Aim: among 9 crystals that contain magnesium, find one with a volume per atom of 33.93 Å³, within 0.50 Å³. Candidates are calculated one by one with PBE in the unnamed plane-wave code. Known in advance for every candidate is its mean atomic mass, given here.

```
candidate,structure,mean atomic mass (u)
MgBe4Cu,F-43m,20.6
MgZnCd2Te4,Amm2,103.1
Mg3HgO4,P2/m,42.2
Mg5ZnO6,R3,23.6
MgZnO2,R-3m,30.4
Mg2SnO4,Pbam,33.0
Sr3MgSi8,R32,42.7
Mg3ZnSn2O8,Pm,36.0
MgZn3Sn2O8,Pm,41.8
```

Earlier results suggest a rule for crystals that contain magnesium. Those with a higher mean atomic mass mostly show a larger volume per atom, and the next candidate is picked accordingly. The first candidate is MgZnO2, with a volume per atom of 9.88 Å³. That is too low, so next comes a crystal with a higher mean atomic mass: MgZnCd2Te4, at 103.1 u. It gives 34.03 Å³. Having found the crystal that meets the target, the search stops after two runs.